## On the share of Cd replaced by Mg required for a given shear modulus of ZnCdO2 (P3m1)

Which share of Cd replaced by Mg brings the shear modulus of ZnCdO2 (P3m1) to 26.3 GPa, within 0.9 GPa? Calculations with MACE-MPA-0 in MACE can answer this. Runs are possible at 0, 33.3, 66.7 and 100 % and at no other settings.

At 100 %, the calculation gives 43.4 GPa. Since the starting point was an extreme setting and the result was too high, the search can only move in one direction. The next candidate is 33.3 %, and it yields 29.7 GPa. Still short of the target, though moving the right way. A run further along, at 0 %, gave 26.4 GPa. The result is within the tolerance, which ends the search after three runs.

All of the runs discussed so far are collected in the following table, in the sequence in which they were performed.

```
share replaced (%)  shear modulus (GPa)
100                                43.4
33.3                               29.7
0                                  26.4
```